**A target shear modulus among crystals of space group R3m**

We search 9 crystals of space group R3m for a shear modulus of 33.7 GPa within 3.0 GPa, calculating each candidate separately with PBE+D4 in CP2K. Earlier calculations give the mean nearest-neighbour distance of each candidate, listed below.

| candidate | mean nearest-neighbour distance (Å) |
|---|---|
| As2Te2Se | 2.78 |
| ZnSiN2 | 1.78 |
| ZnCdSe2 | 2.51 |
| InSbSe3 | 2.78 |
| Al2AsP | 2.39 |
| GaBP2 | 2.06 |
| BiSbSe3 | 2.88 |
| MgZnSe2 | 2.49 |
| Al2SbAs | 2.52 |

For crystals of space group R3m, earlier results link a larger mean nearest-neighbour distance to a lower shear modulus in most cases, and the choice of the next candidate follows this trend. For ZnSiN2, the first candidate, the calculation yields 91.3 GPa. Since the value is too high, we move to a larger mean nearest-neighbour distance and calculate Al2SbAs (2.52 Å), which yields 34.9 GPa. With this result inside the tolerance, the search is complete.